This part looks for the biaxial strain in the (0001) plane that gives SiC (wurtzite) a minimum direct gap of 4.482 eV, within 0.020 eV. All runs use r2SCAN in the unnamed code. The workflow supports runs at -1.5, -0.75, 0, +0.75 and +1.5 % and at no other settings.

Our first run is at −1.5 % and gives 4.685 eV. A first run at the outermost setting gave a value that was too high. The only way to go from there is toward the other end, so we tried −0.75 % next and got 4.581 eV. From a straight line through the two latest points, the target should lie near −0.04 %. At 0 %, the nearest available setting, we get 4.476 eV. With that, the result is within the tolerance and the search is done.